### A crystal with a chosen mean nearest-neighbour distance among crystals of space group R3 that contain oxygen

We looked for a crystal among 12 crystals of space group R3 that contain oxygen whose mean nearest-neighbour distance is 1.99 Å, within 0.02 Å, calculating one candidate at a time using MACE-MPA-0 in MACE 0.3.16. Below are the candidates with their mean atomic mass, a property known in advance.

| candidate | mean atomic mass (u) |
|---|---|
| Mg2TiSnO6 | 31.1 |
| LiNiP3O9 | 21.6 |
| ScRu2BiO6 | 55.2 |
| HfTiAlCuO6 | 41.3 |
| LaYCr2O6 | 42.8 |
| BaSrScNbO6 | 45.9 |
| MgHfZnSiO6 | 39.2 |
| Mg2TiGeO6 | 26.5 |
| Mg2HfTiO6 | 37.1 |
| BaScAlB2O7 | 28.6 |
| ScFeBi2O6 | 61.5 |
| Mg2TiSiO6 | 22.1 |

Among crystals of space group R3 that contain oxygen, a higher mean atomic mass has mostly gone with a larger mean nearest-neighbour distance in earlier results, and the search uses this.

The search begins with Mg2TiSiO6, which gives 1.87 Å.

The value falls short, which points to a crystal with a higher mean atomic mass. Next is Mg2TiSnO6 (31.1 u), giving 1.99 Å.

That settles it. This crystal is the one looked for, after two runs in total.